We want the number of layers at which the band gap of AlHO2 (Cmc2_1) comes to 5.182 eV, give or take 0.010 eV, and we are finding it with PBEsol+D3 in GPAW 26.7.0. Before these calculations, we relaxed all structures with r2SCAN+D3(BJ). Runs are only possible at 1, 2, 3 and 5 layers.

We started at 2 layers and got 5.128 eV. That is too low, and one run doesn't tell us which way to go, so we tried 1 layer next. It gives 4.978 eV. That moved us away from the target, so we turned around and ran 3 layers, which gives 5.175 eV. With 5.175 eV at 3 layers, the target of 5.182 eV is met, and we stop there after three runs.